Identification of a crystal with a prescribed lattice parameter a among crystals of space group P3m1

Among 11 crystals of space group P3m1, a crystal with a lattice parameter a of 4.3121 Å within 0.0400 Å is sought. The candidates are calculated one after another with HSE06 in the unnamed code. Known values of the mean atomic mass for the candidates are collected in the following table.

```
candidate  mean atomic mass (u)
AlInAsP                    61.9
AlBAs2                     46.9
Mg2ZnCdO4                  36.3
GaAlP2                     39.7
GaAlAs2                    61.6
Zn3HgS4                    65.6
AlInAs2                    72.9
AlInSbAs                   84.6
GaAlSb2                    85.1
Si5Ge6Pb                   65.3
TaNb3CN3                   64.2
```

In earlier results for crystals of space group P3m1, crystals with a higher mean atomic mass were mostly found to have a larger lattice parameter a, and this was taken into account in choosing the next candidate.

1. Calculation of GaAlAs2 as the first candidate yields 4.0084 Å.
2. The result lies below the target. Accordingly, AlInAs2, whose mean atomic mass of 72.9 u is higher, is calculated next and gives 4.1560 Å.
3. From a straight line through the last two points, the target is expected near a mean atomic mass of 84.9 u. Among those remaining, GaAlSb2 (85.1 u) is nearest, and its calculation gives 4.3389 Å.

The target of 4.3121 Å is reached within the tolerance, and the search was completed after three runs with this crystal.